We seek the biaxial strain in the (001) plane for which the strain normal to the plane of ZrHf4W3C8 (Cm) equals -2.8 % within 0.3 %. The calculations are done with SevenNet-0 using SevenNet 0.13.0. Runs were possible only at the settings -2.4, -1.2, +1.2 and +2.4 %.

At -1.2 %, the calculation yields 1.5 %. The value obtained so far is too high. Since a crystal that is stretched in a plane usually gets thinner across it, the search moves to +2.4 %. This run gives -2.9 %. This is close enough to the target value of -2.8 %. The search therefore ends. The exact target of -2.8 % would lie at roughly +2.32 %, by interpolation between the runs.